### Screening crystals of space group P3m1 that contain selenium for a target mean nearest-neighbour distance

The question is which of 9 crystals of space group P3m1 that contain selenium has a mean nearest-neighbour distance of 2.728 Å, within 0.010 Å. The mean nearest-neighbour distance is calculated with r2SCAN in VASP, one candidate at a time. The table below gives the known mean atomic mass of each candidate.

| candidate | mean atomic mass (u) |
|---|---|
| Zn4Hg2SeS5 | 75.16 |
| Mg2Cd4Se3S3 | 69.28 |
| Hg3Te2Se | 155.99 |
| MgZn5Se3S3 | 57.02 |
| ZnSe | 72.18 |
| Zn6Te2Se3S | 76.37 |
| InAgSe2 | 95.16 |
| Cd6TeSe3S2 | 91.92 |
| ZnSnPbSe3 | 104.70 |

What helps in picking candidates is that, for crystals of space group P3m1 that contain selenium, earlier results mostly pair a higher mean atomic mass with a larger mean nearest-neighbour distance.

1. The calculation for Hg3Te2Se, the first candidate, gives 2.766 Å.
2. The result is above the target, so I moved to a crystal with a lower mean atomic mass, namely InAgSe2 (95.16 u). That gives 2.584 Å.
3. That is too low, so the next candidate should have a higher mean atomic mass: ZnSnPbSe3, with 104.70 u. It gives 2.654 Å.

Result after three runs: no crystal found. What we computed and the rule behind the search both point to a mean atomic mass between 104.70 u and 155.99 u for the crystal we are after. Every untried candidate falls outside that range. The closest was Hg3Te2Se, at 2.766 Å.